I want to find the biaxial strain in the (10-10) plane at which AlCuO2 (P6_3/mmc) has a minimum optical phonon frequency of 79.0 cm⁻¹, within 0.6 cm⁻¹. For this, I run HSE06 calculations in the unnamed plane-wave code. The protocol allows runs at -0.8, 0, +0.8 and +1.6 % and at no other settings.

I start at 0 %. The result is 71.3 cm⁻¹. The result falls short of the target. To see which way to move, I make a second run at +0.8 %, which gives 75.4 cm⁻¹. Drawing a straight line through the last two runs puts the target at roughly +1.50 %. I take +1.6 %, the nearest available, and get 78.7 cm⁻¹. The result lies within the tolerance. I end the search after three runs.